The aim here is to find the biaxial strain in the (0001) plane at which SiC (R3m) has a volume per atom of 10.665 Å³, give or take 0.030 Å³. Each run uses LDA in VASP. Runs can be done only at 0, +1.2, +2.4 and +3.6 %, and at no other settings.

The search opens with a run at 0 %. The result is 10.216 Å³.

The value so far is too low. Since stretching a crystal usually gives it more volume, the next run uses +2.4 %, which gives 10.660 Å³.

That is within tolerance of the target, so the search stops here after two runs.